Among 11 crystals of space group C2/c, one with a maximum zone-centre phonon frequency without LO shift of 853.0 cm⁻¹, within 30.0 cm⁻¹, is wanted. Calculations with PET-MAD-S 1.6 in UPET treat one candidate at a time. The table below lists the mean nearest-neighbour distance of each candidate, as known from earlier calculations.

| candidate | mean nearest-neighbour distance (Å) |
|---|---|
| ScAlGaN3 | 2.065 |
| AlHgW2O8 | 1.885 |
| HfTaVC3 | 2.154 |
| InAuS3 | 2.414 |
| CsReN2F2 | 1.998 |
| Zn2As3I | 2.504 |
| Ge3TeSe2 | 2.783 |
| Sn3TeSe2 | 2.995 |
| YScGaN3 | 2.172 |
| Ge2SnO6 | 1.771 |
| AlAgW2O8 | 1.872 |

Among crystals of space group C2/c, a larger mean nearest-neighbour distance has in earlier results mostly gone together with a lower maximum zone-centre phonon frequency without LO shift. The search draws on this tendency. The search starts with Zn2As3I. The result is 257.7 cm⁻¹. Since the value is too low, the next candidate should have a smaller mean nearest-neighbour distance. For AlAgW2O8 (1.872 Å), the result is 878.7 cm⁻¹. This value is close enough to the target of 853.0 cm⁻¹. The search among the crystals ends here.